# Finding the thickness of a film with (110) faces that gives AlN (zinc blende) a chosen electron affinity

Which thickness of a film with (110) faces gives AlN (zinc blende) an electron affinity of 2.90 eV within 0.03 eV? Runs with r2SCAN in VASP 6.6.1 answer this. Only the settings 4.7, 6.2, 7.8 and 9.3 Å are available for runs.

The first run, at 9.3 Å, gives 2.69 eV. Since the first run, at an extreme setting, fell short, the remaining candidates all lie on one side. 7.8 Å gives 2.79 eV. Right direction, not far enough. Next 6.2 Å: 2.90 eV. With 2.90 eV at 6.2 Å, the target of 2.90 eV is met after three runs.